The question here is at which thickness of a film with (11-20) faces the mean nearest-neighbour distance of TaNbN2 (P-6m2) reaches 2.022 Å, within 0.004 Å. It is answered with PBEsol calculations in VASP. Calculations for this entry are available only at 4.4, 5.9, 7.4 and 8.9 Å.

Starting at 8.9 Å, the calculation gives 2.103 Å. Too high at the extreme setting, so the next run moves inward. At 5.9 Å the result is 2.059 Å. The last step went the right way but not far enough, so the next run is at 4.4 Å, further on, and gives 2.025 Å. With this the result falls inside the tolerance, so no further runs are needed.

The table that follows lists each of these runs in turn, in the order they were made.

| thickness (Å) | mean nearest-neighbour distance (Å) |
|---|---|
| 8.9 | 2.103 |
| 5.9 | 2.059 |
| 4.4 | 2.025 |